**Which thickness of a film with (110) faces puts the work function of ZnAu (CsCl type) where we want it**

To find the thickness of a film with (110) faces that brings the work function of ZnAu (CsCl type) to 4.86 eV (within 0.01 eV), I ran a series of PBE calculations with Quantum ESPRESSO. Only the following settings are available for the runs: 6.7, 9, 11.2 and 13.5 Å.

At 6.7 Å the result is 4.64 eV. Since the opening run sat at an extreme of the available settings and fell short, there is only one direction left to go. The next choice is therefore 9 Å, which gives 4.69 eV.

We moved toward the target but didn't reach it, so I continued to 11.2 Å, which gives 4.84 eV. The last step helped but fell short, so the next run goes further, to 13.5 Å. The result is 4.86 eV. The result is within the tolerance around the target, which ends the search after four runs.